**Search among crystals that contain hafnium for a target formation energy**

The question was which of 11 crystals that contain hafnium had a formation energy of -3.474 eV/atom, within 0.100 eV/atom. It was answered by r2SCAN calculations in VASP 6.6.1, one candidate after another.

Earlier calculations had already given the mean nearest-neighbour distance for every candidate, as shown in the following table.

```
candidate,structure,mean nearest-neighbour distance (Å)
Hf3VO8,Cm,1.93
KLaHf2O6,Pmm2,2.18
Hf3W2MoN6,P-62m,2.18
Zr5HfC2N4,Pm,2.29
BaCaHf2O6,Amm2,2.15
HfTi4CrN6,P3m1,2.13
ZrHfTiNbSi4,Pm,2.53
Hf4ZnCdO10,Amm2,2.02
CaHfN2,I4_1/amd,2.21
Zr3HfN4,Pm-3m,2.28
Zr3Hf3AlSn,R3,2.83
```

Among crystals that contain hafnium, a larger mean nearest-neighbour distance mostly went with a higher formation energy in earlier results, and the search made use of this.

The first calculation, for Hf4ZnCdO10, gave a formation energy of -3.244 eV/atom. The result was above the target, and the next candidate was chosen with a smaller mean nearest-neighbour distance. This was Hf3VO8 (1.93 Å), which gave -3.536 eV/atom. This was the crystal that had been looked for, and the search ended after two runs.